Finding the biaxial strain in its plane at which Fe2SbPSe6 (single layer) reaches a target mean nearest-neighbour distance

Using SevenNet-l3i5 in SevenNet, we searched for the biaxial strain in its plane at which the mean nearest-neighbour distance of Fe2SbPSe6 (single layer) equalled 2.415 Å within 0.002 Å. Only 0, +1.5, +3 and +6 % were open to calculation, so the answer had to be chosen from among these values.

A first run was made at 0 %. It gave 2.394 Å. Given a value that was too low, and given that stretching a crystal usually moves its atoms apart, the search moved to +1.5 %. The calculation returned 2.403 Å. Treating the last two results as lying on a straight line gave an estimate of about +3.5 %, so the next run was made at +3 %, yielding 2.414 Å. The result was close enough to 2.415 Å, within the tolerance, and the search stopped here.

All runs from this exercise are collected in the following table in the order in which they were made.

| strain (%) | mean nearest-neighbour distance (Å) |
|---|---|
| 0 | 2.394 |
| 1.5 | 2.403 |
| 3 | 2.414 |